At which pressure does TiCu (P4/nmm) reach a maximum zone-centre phonon frequency without LO shift of 321.8 cm⁻¹, within 1.0 cm⁻¹? We determine this by PBE calculations with VASP 6.6.1. The runs can only be carried out at the following settings: 0, 2, 4, 6 and 8 GPa.

Run 1 is made at 6 GPa. Result: 316.2 cm⁻¹. The value is below the target. A single run does not show the direction, so we try 2 GPa next and obtain 306.0 cm⁻¹. Drawing a straight line through the last two results, we expect the target near 8.2 GPa. The closest setting we can use is 8 GPa. It gives 321.7 cm⁻¹. This lies within the tolerance around the target of 321.8 cm⁻¹, so the search ends after three runs.

For reference, all runs are collected in the following table in the order they were carried out.

<table>
<tr><th>pressure (GPa)</th><th>max. phonon at Γ, no LO shift (cm⁻¹)</th></tr>
<tr><td>6</td><td>316.2</td></tr>
<tr><td>2</td><td>306.0</td></tr>
<tr><td>8</td><td>321.7</td></tr>
</table>